## Ca2TaBiO6 (I4/m): setting the mean nearest-neighbour distance by pressure

The question is which pressure brings the mean nearest-neighbour distance of Ca2TaBiO6 (I4/m) to 2.123 Å, within 0.002 Å. Calculations with PBE in Quantum ESPRESSO answer it. The set of possible settings is limited to 0, 2.5, 5 and 10 GPa.

The search starts at 0 GPa. The result is 2.126 Å.

The value so far is too high. It is known that pressure usually brings the atoms closer together. This points to 2.5 GPa. The run there gave 2.117 Å. Settings 0 GPa and 2.5 GPa are neighbours. Their results enclose 2.123 Å. Neither is within the tolerance. The nearest result belongs to 0 GPa: 2.126 Å. A linear estimate gives about 0.8 GPa.